**Finding a target density among crystals that contain tellurium**

Target: a density of 5.20 g/cm³, within 0.04 g/cm³, among 9 crystals that contain tellurium. Calculations are PBE+D3(BJ) in SIESTA 5.4.2, one candidate per run.

The mean atomic mass is already known for every candidate and is listed below.

| candidate | structure | mean atomic mass (u) |
|---|---|---|
| Na2Sb2TeSe3 | Pm | 81.75 |
| In4Te2SeS | P3m1 | 103.19 |
| Sb3AsTe3Se3 | Cm | 105.99 |
| MgZnCd2Te4 | I-4 | 103.11 |
| In2CdTe4 | I-4 | 121.78 |
| Al2CdTe4 | I-4 | 96.68 |
| K2Te | antifluorite | 68.60 |
| Mg3Ag2Te4 | P-43m | 88.78 |
| Ga2CdTe4 | I-4 | 108.89 |

Among crystals that contain tellurium, a higher mean atomic mass has mostly gone with a higher density in earlier results, so I let that guide the choice. I started with Al2CdTe4 and got 5.01 g/cm³. That is too low, so next is a crystal with a higher mean atomic mass: In4Te2SeS, at 103.19 u. It gives 5.35 g/cm³. By a straight line through the last two points, the target lies at a mean atomic mass of about 100.32 u. Of the candidates left, MgZnCd2Te4 is closest with 103.11 u. It gives 5.20 g/cm³. This is within tolerance, so the search ends here after three runs.